The biaxial strain in the (001) plane is to be found at which Si3Ge (P-4m2) has a maximum zone-centre phonon frequency without LO shift of 519 cm⁻¹, within 2 cm⁻¹. Calculations are done with Tersoff in LAMMPS. Runs are restricted to the settings -4.5, -3, -1.5 and 0 %.

At -3 %, the first result is 540 cm⁻¹. The result exceeds the target. To learn the direction, a second run is made at 0 %. It gives 518 cm⁻¹. The target of 519 cm⁻¹ is met within the tolerance. The search is complete after two runs.